**Minimum direct gap among films with (001) faces**

The search looks among 8 films with (001) faces for one with a minimum direct gap of 1.7 eV ± 0.2 eV. Candidates are calculated one by one with r2SCAN in the unnamed code.

Values of mean nearest-neighbour distance from earlier calculations are available for all candidates and are shown in the following table.

| candidate | crystal structure | film | mean nearest-neighbour distance (Å) |
|---|---|---|---|
| TaInO4(001) | P2/c | 7.8 Å | 1.931 |
| Al2Ga2GeO8(001) | C2/m | 22.9 Å | 1.825 |
| HfO2(001) | rutile | 4.9 Å | 1.992 |
| CO2(001) | P4_12_12 | 7.1 Å | 1.316 |
| GeO2(001) | P4_12_12 | 10.8 Å | 1.718 |
| Th2CeO6(001) | Immm | 5.8 Å | 2.326 |
| NaMgF3(001) | Pnma | 5.4 Å | 1.989 |
| MgTe(001) | rock salt | 11.9 Å | 2.874 |

Earlier results for films with (001) faces show that those with a larger mean nearest-neighbour distance mostly have a smaller minimum direct gap. This guides the choice of candidates.

We start with TaInO4(001): 3.2 eV.

Since the value is above the target, the next candidate has a larger mean nearest-neighbour distance: Th2CeO6(001) at 2.326 Å, giving 1.8 eV.

With this result the crystal in question is found, after two runs.